How the density of states near the Fermi level of La3Ni2B2N3 (I4/mmm) depends on biaxial strain in the (001) plane

The question is at which biaxial strain in the (001) plane the density of states near the Fermi level of La3Ni2B2N3 (I4/mmm) reaches 0.455 states/eV per atom, within 0.006 states/eV per atom. I answered it with LDA calculations in Quantum ESPRESSO 7.5. The geometries come from an earlier relaxation with r2SCAN. That is not the method behind the values here. The runs are limited to -2.4, -1.2, 0, +1.2 and +2.4 %.

At 0 %, the first result is 0.373 states/eV per atom. That lies below the target. A second run at -2.4 % was needed to find the direction. It gives 0.457 states/eV per atom. That is within the tolerance, so the search stops here. By interpolation between the runs, 0.455 states/eV per atom falls at about -2.34 %.